The target is a mean nearest-neighbour distance of 2.7544 Å for Nb (bcc), within 0.0050 Å. The setting to vary is the share of Nb replaced by W. Each run uses PBE in GPAW 26.7.0. The choice of setting is limited to 0, 25, 50, 75 and 100 %.

At 75 %, the first run gives 2.7767 Å. The value is above the target. The direction is not yet known. A second run at 50 % gives 2.8011 Å.

The last two runs give a straight line. It reaches the target at about 98 %. We run at 100 %, the nearest setting, and get 2.7565 Å. That is close enough. The search took three runs.